Among 12 crystals of space group Pmm2 that contain ruthenium, one is sought whose maximum zone-centre phonon frequency without LO shift equals 243.5 cm⁻¹ to within 7.0 cm⁻¹. Candidates are calculated one by one with PET-OMat-S in UPET 0.3.1.

The table lists the mean nearest-neighbour distance of each candidate, taken from earlier calculations.

| candidate | mean nearest-neighbour distance (Å) |
|---|---|
| TaNbRhRu5 | 2.7477 |
| TaNbIrRu5 | 2.7537 |
| CoRhRu2 | 2.6011 |
| CoNiPtRu | 2.5550 |
| NiIrRu2 | 2.6094 |
| NiPdPtRu3 | 2.5702 |
| Ru12WMo3 | 2.6884 |
| Al4Ni2IrRu | 2.5219 |
| Co2Ni3PdRu2 | 2.5478 |
| Fe2CoPt2Ru3 | 2.6030 |
| Pd2PtRuSi8 | 2.4589 |
| TaNbCoRu5 | 2.7030 |

For crystals of space group Pmm2 that contain ruthenium, earlier results indicate that the maximum zone-centre phonon frequency without LO shift is mostly lower where the mean nearest-neighbour distance is larger. This serves as a guide.

1. For the first candidate, TaNbIrRu5, the calculated maximum zone-centre phonon frequency without LO shift is 192.4 cm⁻¹.
2. The result falls short of the target. The next candidate should have a smaller mean nearest-neighbour distance, and Ru12WMo3, at 2.6884 Å, is chosen. It yields 213.7 cm⁻¹.
3. Joining the last two results by a straight line gives a mean nearest-neighbour distance of about 2.5970 Å for the target. CoRhRu2, whose mean nearest-neighbour distance is 2.6011 Å, is the nearest remaining choice and gives 253.1 cm⁻¹.
4. By a linear estimate from the last two results, the target corresponds to a mean nearest-neighbour distance near 2.6224 Å. NiIrRu2, with 2.6094 Å, is the closest remaining candidate and gives 243.9 cm⁻¹.

The result matches the target of 243.5 cm⁻¹ within the tolerance. This crystal is the one looked for.